Which biaxial strain in the (0001) plane gives ZrHf2SeS5 (P3m1) the minimum direct gap we want?

At which biaxial strain in the (0001) plane does the minimum direct gap of ZrHf2SeS5 (P3m1) reach 1.143 eV, within 0.006 eV? I answer this with optB88-vdW calculations in CP2K. All calculations start from structures relaxed with another method, r2SCAN+D3(BJ). Keep in mind that the calculations cover just -1.5, -0.75, 0, +0.75 and +1.5 %. Values in between were not computed.

I start at 0 % and get 1.116 eV.
Since the result is too low and one run shows no direction, I add a run at -0.75 %. It gives 1.087 eV.
I fit a straight line to the last two runs and read off about +0.70 %. The run at +0.75 %, the nearest available setting, gives 1.144 eV.
That is within the tolerance, which ends the search.

For reference, I collect every run from the steps above in the following table, in the order in which they were made.

\begin{tabular}{lr}
\hline
strain (\%) & minimum direct gap (eV) \\
\hline
0 & 1.116 \\
-0.75 & 1.087 \\
0.75 & 1.144 \\
\hline
\end{tabular}